Reaching a target maximum zone-centre phonon frequency without LO shift in MoN (WC type) by varying the biaxial strain in the (0001) plane

The task is to find the biaxial strain in the (0001) plane that brings the maximum zone-centre phonon frequency without LO shift of MoN (WC type) to 504.49 cm⁻¹, within 4.00 cm⁻¹. Each run is a PBE calculation in CP2K. Runs are available only at -3, -1.5, 0, +1.5 and +3 %.

We begin at 0 %. The result is 480.50 cm⁻¹.

The value lies below the target. One point does not fix the direction. So we try +3 % next, which gives 448.68 cm⁻¹.

The last step went the wrong way. So the next run is at −1.5 %, on the other side. It gives 501.84 cm⁻¹.

With 501.84 cm⁻¹ at −1.5 %, the target of 504.49 cm⁻¹ is met. The search ends after three runs.